In this example we search 15 crystals of three elements for a volume per atom of 10.607 Å³, allowing 0.700 Å³, and we calculate the volume per atom of one candidate at a time with PBEsol in VASP. To steer the search we use the mean atomic mass, which is already known for every candidate, as shown in the table below.

| candidate | mean atomic mass (u) |
|---|---|
| TaNbO4 (Cmmm) | 56.3 |
| LaCeOs4 (F-43m) | 173.3 |
| NaTlO (P6_3mc) | 81.1 |
| VZnNi (Imm2) | 58.3 |
| ScAl3Ir4 (Im-3m) | 111.8 |
| NaHgSb (P4/nmm) | 115.1 |
| Zn2PI (R-3m) | 72.2 |
| BaHgP (P6_3/mmc) | 123.0 |
| NdAlO3 (cubic perovskite) | 43.8 |
| ZrVB4 (Immm) | 30.9 |
| MnAg2F4 (I4/mmm) | 49.5 |
| Li8CrO6 (R-3) | 13.6 |
| CaSi6N8 (Imm2) | 21.4 |
| Zr4VC5 (R-3m) | 47.6 |
| TaRuN2 (P-6) | 77.5 |

Within crystals of three elements, earlier results show that a larger volume per atom is mostly found together with a higher mean atomic mass, and we let this guide the choice.

Beginning with LaCeOs4, we find a volume per atom of 18.253 Å³. This is too high, so a crystal with a lower mean atomic mass is chosen next: NaHgSb, with a mean atomic mass of 115.1 u. It gives 27.170 Å³. Against the rule of thumb, the result for NaHgSb moved away from the target, so the mean atomic mass alone does not settle the matter. We proceed with the next step. Since the result is too high, Li8CrO6 comes next. Its mean atomic mass of 13.6 u is lower. The calculation gives 7.965 Å³. If we draw a straight line through the last two results, the target falls at a mean atomic mass of roughly 27.6 u. The closest remaining candidate is ZrVB4, at 30.9 u, which yields 8.970 Å³. A linear estimate from the last two results places the target near a mean atomic mass of 59.1 u. Among those left, VZnNi comes closest with 58.3 u, and the calculation gives 12.014 Å³. The straight line through the two most recent results reaches the target at a mean atomic mass of about 45.6 u. Choosing the nearest remaining crystal, NdAlO3 with 43.8 u, we find 10.293 Å³. This crystal thus meets the target of 10.607 Å³ within the tolerance, and the search is complete after six runs.